Search among lanthanum-doped crystals that contain oxygen for a crystal with a set change in volume per atom

The question addressed is which of 11 lanthanum-doped crystals that contain oxygen has a change in volume per atom of 1.1 %, within 0.2 %. The change in volume per atom is calculated one candidate at a time with HSE06 in the unnamed plane-wave code. For each candidate, the distance to the site's neighbours has been determined in earlier calculations. These values are collected in the table below.

| candidate | crystal structure | defect | mean distance to neighbours (Å) |
|---|---|---|---|
| LiNbO3 | R3c | La-doped, cell of 40 atoms | 2.342 |
| ScNbO4 | P2/c | La-doped, cell of 24 atoms | 2.379 |
| Sr2GeO4 | Ama2 | La-doped, cell of 28 atoms | 2.271 |
| Y3TaO7 | Cmcm | La-doped, cell of 44 atoms | 2.542 |
| HfNb3O6 | R-3 | La-doped, cell of 40 atoms | 2.331 |
| Ba2Nb5O9 | P4/mmm | La-doped, cell of 32 atoms | 2.849 |
| Ba6NO3F2 | C2/m | La-doped, cell of 36 atoms | 2.578 |
| SrSc2O4 | Cmcm | La-doped, cell of 42 atoms | 2.469 |
| CaHf2PbO6 | Imm2 | La-doped, cell of 40 atoms | 2.472 |
| SrTiO3 | I4/mcm | La-doped, cell of 40 atoms | 2.713 |
| Sc2O3 | C2/m | La-doped, cell of 30 atoms | 2.377 |

Among lanthanum-doped crystals that contain oxygen, a larger distance to the site's neighbours has mostly been found together with a smaller change in volume per atom in earlier results. The choice of the next candidate is guided by this.

A first calculation was made for La-doped Ba2Nb5O9, giving −0.7 %.

Since the result was too low, La-doped Ba6NO3F2 was chosen next for its smaller distance to the site's neighbours of 2.578 Å. A value of −1.3 % was obtained.

The result for La-doped Ba6NO3F2 moved away from the target, against the rule of thumb, so the distance to the site's neighbours is evidently not all that counts. The search was continued. To bring the result up, a candidate with a smaller distance to the site's neighbours is needed. The next calculation is for La-doped ScNbO4, with a distance to the site's neighbours of 2.379 Å, and gives 4.7 %.

Drawing a straight line through the last two results gives a distance to the site's neighbours of about 2.498 Å for the target. Among those left, La-doped CaHf2PbO6 (2.472 Å) is nearest, and it yielded 1.1 %.

The target of 1.1 % is met by this crystal, so the search is ended here.